## A crystal with a given shear modulus among crystals of space group P-3m1

Among 12 crystals of space group P-3m1, one with a shear modulus of 72.3 GPa (tolerance 0.9 GPa) is sought. Each candidate is calculated in turn with r2SCAN+rVV10 in VASP.

Each candidate's mean nearest-neighbour distance, taken from earlier calculations, is listed below.

| candidate | mean nearest-neighbour distance (Å) |
|---|---|
| NiH2O2 | 1.187 |
| MnH2O2 | 1.213 |
| HfTiS4 | 2.482 |
| HfSnS4 | 2.554 |
| Hf2Se3S | 2.613 |
| CdH2O2 | 1.238 |
| Pb3Te2Se | 3.167 |
| CaH2O2 | 1.246 |
| Cd3Te2Se | 2.945 |
| GeH | 1.535 |
| HC | 1.107 |
| MgH2O2 | 1.188 |

The choice is guided by earlier results for crystals of space group P-3m1: a larger mean nearest-neighbour distance mostly means a lower shear modulus.

1. The first candidate is NiH2O2, with a shear modulus of 47.7 GPa.
2. The result is too low. HC, with the smaller mean nearest-neighbour distance of 1.107 Å, follows and gives 72.3 GPa.

So this crystal is the one sought.